At which biaxial strain in the (0001) plane does the volume per atom of CoAg (R-3m) reach 14.210 Å³, within 0.020 Å³? This is answered here by calculations with r2SCAN in the unnamed code. For reference, the available settings are -0.8, 0, +0.8 and +1.6 %, and no others.

The first run, at +0.8 %, gives 14.524 Å³.

A value that is too high calls for a change of setting, and stretching a crystal usually gives it more volume. The next choice is 0 %, with a result of 14.363 Å³.

A straight line through the last two runs reaches the target at about -0.76 %. The nearest available setting is -0.8 %, which gives 14.204 Å³.

This lies within the tolerance, so the search ends after three runs.